This report follows a search among 9 point defects in crystals that contain titanium. The target is a defect formation energy of -2.418 eV within 0.300 eV, and we calculate each candidate with PBEsol in CP2K 2026.2.

Earlier calculations give the maximum shift of a host atom for each candidate, as the table lists.

```
candidate	crystal structure	defect	max. shift of a host atom (Å)
Ba2SrHfTi2O9	P3m1	Sr interstitial, cell of 31 atoms	1.2
TiSn3Te4S4	R3m	S vacancy (next to 2 Sn and 1 Ti), cell of 23 atoms	0.6
TiNbO4	Pmma	Ti-on-Nb antisite, cell of 24 atoms	0.1
HfTi3O8	P2/m	Ti vacancy (site 1 of 2), cell of 23 atoms	0.9
TiIrO4	Cmmm	H interstitial, cell of 25 atoms	0.2
Ti5Sn3	P6_3/mcm	Sn vacancy, cell of 31 atoms	0.5
Ba2TiNbO6	P4/mmm	O interstitial, cell of 31 atoms	2.2
SrTiO3	P4mm	O interstitial, cell of 31 atoms	0.7
ZrTi3O8	Cm	Li interstitial, cell of 37 atoms	0.1
```

The choice follows a trend from earlier results for point defects in crystals that contain titanium: where the maximum shift of a host atom is larger, the defect formation energy is mostly higher. The search begins with the Sr interstitial in Ba2SrHfTi2O9. Its defect formation energy is 5.210 eV. We are above the target and move to a smaller maximum shift of a host atom: the H interstitial in TiIrO4, at 0.2 Å, yields -0.361 eV. The last value lies above the target, so the next candidate needs a smaller maximum shift of a host atom. We choose the Ti-on-Nb antisite in TiNbO4 (0.1 Å), which gives -2.290 eV. The result identifies this crystal as the one sought, which completes the search.